## A wanted density of states near the Fermi level and where to find it among crystals of space group Pmm2

Among 11 crystals of space group Pmm2, we look for one whose density of states near the Fermi level equals 0.377 states/eV per atom to within 0.030 states/eV per atom. The density of states near the Fermi level is calculated with PW91 in SIESTA, one candidate after another. The starting point for these calculations was a set of structures already relaxed with PBEsol. As a guide, the following table gives the known mean atomic mass of each candidate.

\begin{tabular}{lr}
\hline
candidate & mean atomic mass (u) \\
\hline
AlBSbN & 43.39 \\
Ga4BiAs3 & 89.08 \\
Sr2Al2GaGe & 61.93 \\
Ti3WSi4 & 54.97 \\
AlBPN & 20.69 \\
CoAg3 & 95.64 \\
VMnNi6 & 57.25 \\
ZrHfSiGe & 92.61 \\
ZrTaSiGe & 93.22 \\
AlIn3Sb2N2 & 80.37 \\
Co5Re3 & 106.66 \\
\hline
\end{tabular}

Earlier results for crystals of space group Pmm2 show that those with a higher mean atomic mass mostly have a higher density of states near the Fermi level, and this guides our choice among the candidates. The first candidate is ZrTaSiGe, and the calculation gives a density of states near the Fermi level of 0.410 states/eV per atom. Since the result is too high, Ga4BiAs3 comes next. Its mean atomic mass of 89.08 u is lower. The calculation gives 0.014 states/eV per atom. To raise the result, a candidate with a higher mean atomic mass is selected: ZrHfSiGe (92.61 u), giving 0.388 states/eV per atom. The result lies close enough to the target of 0.377 states/eV per atom, and this crystal is therefore the one sought.